Among 11 crystals that contain oxygen, we want the one whose longitudinal speed of sound lies within 0.100 km/s of 5.043 km/s. We calculate the longitudinal speed of sound for one candidate at a time with PBEsol, using the unnamed code.

The mean atomic mass is already known for every candidate and is listed below.

```
candidate    structure  mean atomic mass (u)
La3ZrO           Pm-3m                   105
Mg2ZnCd3O6          Cm                    46
CaBeO4          P2_1/c                    19
Rb2KTa2NbO9       P3m1                    54
MgCr2O4         spinel                    27
Ba3Zr2HfO9       P-3m1                    61
GeSb2O6             R3                    46
MgMoO4          I4_1/a                    31
Mg2ZrTi3O10         Cm                    28
ZrGePb2O6         Amm2                    67
Ba2TaBiO6         C2/m                    76
```

For crystals that contain oxygen, previous results indicate that the longitudinal speed of sound mostly falls as the mean atomic mass rises: a higher mean atomic mass tends to mean a lower longitudinal speed of sound. The choice of candidate follows this trend.

The calculation for GeSb2O6, our first candidate, returns 4.517 km/s. The result falls short, so we pick MgMoO4, with a lower mean atomic mass of 31 u. Its result is 5.074 km/s. This crystal meets the target of 5.043 km/s within the tolerance, so it is the one we were looking for, found after two runs.